Among 11 crystals of space group P6_3mc that contain fluorine, one is sought whose lattice parameter a equals 7.878 Å within 0.100 Å. Each candidate is calculated in turn with PBE+U in VASP 6.6.1. Each candidate's mean atomic mass is known beforehand and appears in the following table.

```
candidate  mean atomic mass (u)
K2MnF6                     27.5
FeHg3OF6                   71.6
RbKCrF6                    32.3
Rb3VF8                     38.3
Cr3AgF10                   32.4
KV3F10                     27.3
MnHg3OF6                   71.5
Cs3VF8                     50.1
KNaCrF6                    25.3
Ni4OF6                     33.2
CsKCrF6                    37.6
```

For crystals of space group P6_3mc that contain fluorine, earlier results show a general trend: where the mean atomic mass is higher, the lattice parameter a is mostly larger. This trend guides the choice.

1. Starting with K2MnF6, the search obtains a lattice parameter a of 5.836 Å.
2. The result lies below the target, so the search turns to MnHg3OF6, whose mean atomic mass of 71.5 u is higher. Its calculated value is 7.862 Å.

Since this result is within the tolerance of the target value, the search among the candidates is complete.